Of 12 rubidium-doped crystals, one with a maximum gap near the Fermi level of 2.613 eV, within 0.100 eV, is sought. Each candidate is calculated in turn with r2SCAN in the unnamed code. For each candidate, the change in volume per atom is already available from earlier calculations:

| candidate | crystal structure | defect | change in volume (%) |
|---|---|---|---|
| BaWO4 | I4_1/a | Rb-doped, cell of 24 atoms | 1.59 |
| KCaCO3F | P-6m2 | Rb-doped, cell of 28 atoms | 1.19 |
| K3TaO8 | I-42m | Rb-doped, cell of 24 atoms | 1.79 |
| KSn2Cl5 | I4/mcm | Rb-doped, cell of 32 atoms | 1.15 |
| BaY2O4 | spinel | Rb-doped, cell of 56 atoms | 0.34 |
| K2Na3Br5 | I4/mmm | Rb-doped, cell of 50 atoms | 0.86 |
| BaTiO3 | Amm2 | Rb-doped, cell of 40 atoms | 0.21 |
| KNaMg2F6 | P4/mmm | Rb-doped, cell of 40 atoms | 0.83 |
| Sr3V2O8 | R-3m | Rb-doped, cell of 52 atoms | 1.23 |
| Cs2MnTe2 | C2/c | Rb-doped, cell of 30 atoms | -0.78 |
| KNbO3 | P4mm | Rb-doped, cell of 40 atoms | 0.69 |
| BaO | NiAs type | Rb-doped, cell of 36 atoms | 0.47 |

For rubidium-doped crystals, earlier results indicate that change in volume per atom and maximum gap near the Fermi level mostly rise together: a larger change in volume per atom usually means a larger maximum gap near the Fermi level. The next candidate is picked on this basis.

For Rb-doped BaWO4, the first candidate, the maximum gap near the Fermi level is 5.126 eV.

Since the last result is too high, the next candidate has a smaller change in volume per atom: Rb-doped BaO, at 0.47 %, giving 3.021 eV.

The linear estimate for the change in volume per atom is about 0.25 %, and of the remaining candidates Rb-doped BaTiO3 comes nearest, with 0.21 %. It gives 2.716 eV.

Too high. Next candidate, smaller in change in volume per atom: Rb-doped Cs2MnTe2 (-0.78 %), with 2.571 eV.

This crystal is the one sought, and the search ends.